### Pressure as a means to set the volume per atom of Se (R-3m)

The question is at which pressure the volume per atom of Se (R-3m) reaches 20.87 Å³, within 0.20 Å³. Calculations with rev-vdW-DF2 in VASP answer it. The calculations cover only the settings 0, 2, 4 and 8 GPa.

The first setting is 0 GPa. It gives 25.75 Å³.

The next run uses 4 GPa and gives 22.94 Å³. This choice follows from the last result, which was too high, and from the fact that pressure lowers the volume per atom.

A straight line through the last two runs reaches the target at about 6.9 GPa. The nearest setting available is 8 GPa. It gives 20.82 Å³.

This is within the tolerance. The search ends here.

The table that follows summarises the runs. Their order is the order of calculation.

| pressure (GPa) | volume per atom (Å³) |
|---|---|
| 0 | 25.75 |
| 4 | 22.94 |
| 8 | 20.82 |